Our task concerns ZrHfSe2S2 (P-3m1). We look for the biaxial strain in the (0001) plane at which its minimum direct gap is 1.37 eV, within 0.01 eV. The calculations use r2SCAN and run in VASP. All structures had been relaxed in advance. That relaxation used PBE+D3(BJ), a different method. Only the following settings can be chosen for a run: -1, 0, +1 and +2 %.

Let us start with 0 %. The result is 1.28 eV. The target is higher than this. With only one run, the direction is unknown. So we also calculate at -1 %, which yields 1.22 eV.

The direction was wrong. We switch to +1 %, on the other side. This yields 1.34 eV. We moved in the right direction, but not far enough. The next run is further on, at +2 %. It gives 1.39 eV. Look at +1 % and +2 %. No other setting lies between them. The target of 1.37 eV falls between their results. But both results miss the tolerance. So the search ends with +2 % as the closest, at 1.39 eV. Drawing a straight line between the two results gives about +1.6 %.